At what strain along [0001] under uniaxial stress does KNbS3 (R3m) have a band gap of 0.55 eV, within 0.01 eV? This is determined by calculation, using PBE in GPAW. Runs are limited to -1.5, -0.75, 0, +0.75 and +1.5 %, and no intermediate settings are available.

We began at 0 %, which gives 0.49 eV.

This is too low, and a single run does not show which way to go, so a second run was made at +1.5 %. It gives 0.54 eV.

The result is within tolerance of the target of 0.55 eV, and the search closes here.